Computational search for a given effective electron mass in crystals that contain thallium

The search concerns which of 8 crystals that contain thallium has an effective electron mass of 0.459 mₑ to within 0.010 mₑ. Candidates are evaluated one by one using PBEsol in FLEUR. Prior to these calculations, all structures were relaxed with PBE. Below, the candidates are given with the band gap known from earlier calculations.

| candidate | band gap (eV) |
|---|---|
| Tl3BrCl2 (P-6m2) | 2.08 |
| Tl3I2Br (P-6m2) | 1.90 |
| TlPbI3 (cubic perovskite) | 1.35 |
| YTlO3 (R32) | 0.99 |
| Tl2SnPbI6 (P4/m) | 1.03 |
| MgTlH3 (cubic perovskite) | 0.72 |
| LuTlO2 (R-3m) | 1.05 |
| Cs3Tl2Cl5 (P4/mmm) | 3.43 |

Candidates are selected on the basis that, for crystals that contain thallium, earlier results mostly link a larger band gap with a larger effective electron mass.

Tl3I2Br is calculated first and gives 0.258 mₑ. The value falls short of the target, so a candidate with a larger band gap is chosen. For Cs3Tl2Cl5 (3.43 eV), 0.455 mₑ is obtained. Cs3Tl2Cl5 gives 0.455 mₑ and thus meets the target, so no further candidates are calculated after two runs.